## Dependence of the mean nearest-neighbour distance of Ti2AlCu (Cmmm) on pressure

Calculations with optB88-vdW in CP2K are used to find the pressure that gives Ti2AlCu (Cmmm) a mean nearest-neighbour distance of 2.6707 Å, with a tolerance of 0.0020 Å. Runs are available at 0, 2, 4 and 6 GPa and at no intermediate or further settings.

At 0 GPa, the first calculation gives 2.6880 Å. It is known that pressure usually brings the atoms closer together. With the current value too high, this points to 4 GPa as the next setting. The run gave 2.6557 Å. A straight line through the last two runs reaches the target at about 2.1 GPa. The nearest available setting is 2 GPa, which gives 2.6718 Å. The result is within the tolerance, which ends the search. In total, three runs were needed.